# Among films with (110) faces, a crystal with a given ionisation energy

Which of 8 films with (110) faces has an ionisation energy of 5.5 eV, within 0.1 eV? The ionisation energy is calculated with PBE+D3 in Quantum ESPRESSO 7.5 for one candidate at a time. The structures used here had been relaxed beforehand with PBE.

Listed below is the band gap of each candidate, taken from earlier calculations.

| candidate | crystal structure | film | band gap (eV) |
|---|---|---|---|
| In2SbAs(110) | – | 9 Å, As at the surface | 0.576 |
| InP(110) | zinc blende | 10.5 Å | 1.039 |
| Sr3Ca6BiSb2P3(110) | – | 9 Å, Sb at the surface | 0.327 |
| AlCuS2(110) | I-42d | 9.4 Å | 1.504 |
| SiC(110) | zinc blende | 15.5 Å, H-capped | 1.693 |
| SiS2(110) | I-42d | 13.4 Å | 2.468 |
| In2SbP(110) | – | 9 Å, P at the surface | 0.465 |
| Cd2As2O7(110) | C2/m | 16.7 Å | 1.787 |

The choice is guided by earlier results for films with (110) faces: in these, a larger band gap mostly comes with a higher ionisation energy.

To begin with, In2SbAs(110) is calculated and yields 4.7 eV. The value falls short, so the choice falls on a larger band gap: InP(110) (1.039 eV) yields 5.2 eV. Taking a straight line through the last two results, a band gap of about 1.317 eV should meet the target. This makes AlCuS2(110), at 1.504 eV, the next choice, and it gives 5.5 eV. The crystal thus meets the target within the tolerance, and the search ended.